Target: a volume per atom of 10.661 Å³ for Si3Ge3N8 (R3), with a tolerance of 0.030 Å³. We vary the biaxial strain in the (0001) plane and calculate each case with PBE in VASP. The available runs are at -3.6, -2.4, -1.2 and 0 % only.

At -1.2 % the result is 10.451 Å³. We are too low at the moment. We know that stretching a crystal usually gives it more volume. That points to 0 %, which gives 10.651 Å³. That is within the tolerance, so the search stops here.